**Screening crystals of space group Pm that contain selenium by effective hole mass**

Here we search 9 crystals of space group Pm that contain selenium for an effective hole mass of 0.5 mₑ, to within 0.1 mₑ. Each candidate is calculated in turn with r2SCAN+rVV10, using VASP 6.6.1.

Earlier calculations already give the minimum direct gap of each candidate:

| candidate | minimum direct gap (eV) |
|---|---|
| Sn4Te2SeS | 0.485 |
| Mo4TeSe3S4 | 1.294 |
| GeSnSe2 | 1.038 |
| Sn8Te3Se4S | 0.873 |
| Pb4Bi4Te5Se5 | 0.851 |
| Ge3PbSe4 | 1.109 |
| GeSb2Te3Se | 0.416 |
| Mo4Te7Se | 0.947 |
| Ge4Te3Se | 0.497 |

Among crystals of space group Pm that contain selenium, a larger minimum direct gap has mostly gone with a larger effective hole mass in earlier results. That is used here to pick candidates.

1. First up is GeSnSe2, which gives 0.3 mₑ.
2. Too low, so the next pick has a larger minimum direct gap. That is Ge3PbSe4, at 1.109 eV, and it comes out at 0.5 mₑ.

That is a match, which ends the search after two runs.